This section describes a search for the biaxial strain in the (0001) plane at which the calculated band gap of SiO2 (P6_422) equals 5.31 eV within 0.01 eV. All runs used PBEsol as implemented in Quantum ESPRESSO. Runs are available at 0, +1.5, +3 and +4.5 % and at no other settings.

The first run, at 0 %, gives 5.56 eV.

Since the first run was made at an extreme setting and the value obtained was too high, the remaining settings all lie on one side. Of these, +3 % is the next, and it gives 5.43 eV.

From the last two runs, a linear estimate puts the target at approximately +5.8 %. At +4.5 %, the closest available setting, the value is 5.31 eV.

This lies within the tolerance, and the search ends here.